# MgTe (zinc blende): setting the transverse speed of sound by changing the share of Te replaced by Se

At which share of Te replaced by Se does the transverse speed of sound of MgTe (zinc blende) reach 1.75 km/s, within 0.02 km/s? Calculations with PBEsol in VASP answer this. Only the values 0, 25, 50, 75 and 100 % can be sampled in the calculations.

The first run, at 75 %, gives 2.03 km/s.

This is too high. One run does not show which way to go, so a second run is made at 100 %. It gives 2.14 km/s.

From a straight line through the last two points, the target lies at about 11 %. The run at 0 % gives 1.76 km/s.

The value is within the tolerance. No further runs are needed. The search took three runs.